A search was made for the strain along [110] under uniaxial stress that brought the volume per atom of Sr2NbRuO6 (I4/m) to 12.295 Å³, within 0.010 Å³, using calculations with PBEsol in VASP. Only the settings -3, -2, -1 and 0 % were accessible to the calculations.

Starting at 0 %, the calculation gave a value of 12.359 Å³. The current value was too high, and because stretching a crystal usually gives it more volume, the search turned to the side this implied. At −2 % the result was 12.216 Å³. From a linear estimate based on the last two runs, the target was expected at about −0.9 %. The next run, at −1 %, gave 12.288 Å³. This value satisfied the tolerance set for the target, and the search finished after three runs in total.